Among 13 crystals of four elements, we look for one with an effective electron mass of 0.819 mₑ within 0.030 mₑ, calculating candidates one at a time with PBE in SIESTA. All crystal structures were relaxed beforehand with r2SCAN. The band gap of each candidate, known from earlier calculations, is listed below.

```
candidate          band gap (eV)
ZnCd3HgSe5 (Cm)             0.41
BaCaHf2O6 (I-42m)           4.11
CsKPtC2 (P2/c)              1.19
KCa4AsO3 (P-6m2)            1.36
Cd2HgSeS2 (Cm)              0.51
BaHfSO2 (P4/mmm)            1.99
AgHgAsS3 (Cc)               1.33
Ca2TiSiO6 (Fm-3m)           2.47
MnGaS2I (P2/m)              0.34
Li8Se3SO16 (P1)             4.33
HfPbSO2 (P4/mmm)            1.43
ScInSi2O7 (C2)              3.62
ZrTi2Pb3O9 (Cmmm)           2.10
```

For crystals of four elements, earlier results indicate that the effective electron mass is mostly larger where the band gap is larger. This guides the choice.

We start with Cd2HgSeS2, whose effective electron mass comes out as 0.060 mₑ. Being too low, the result calls for a larger band gap. BaCaHf2O6, with 4.11 eV, gives 0.812 mₑ. This crystal matches the target of 0.819 mₑ within tolerance and is the one sought, found after two runs.